## Finding the biaxial strain in the (001) plane that gives Al2TlAsC (P4mm) a chosen mean nearest-neighbour distance

This part searches for a value of the biaxial strain in the (001) plane that brings the mean nearest-neighbour distance of Al2TlAsC (P4mm) to 2.3137 Å. Results within 0.0020 Å count as a match. The method is PET-OMat-S, and the program is UPET. Runs are possible only at the following settings: 0, +1, +2 and +3 %.

The first run, at +2 %, gives 2.3020 Å.

So far the result is too low. Since stretching a crystal usually moves its atoms apart, the next setting should be +3 %. The run with +3 % gives 2.3127 Å.

This is within the tolerance. The search is complete.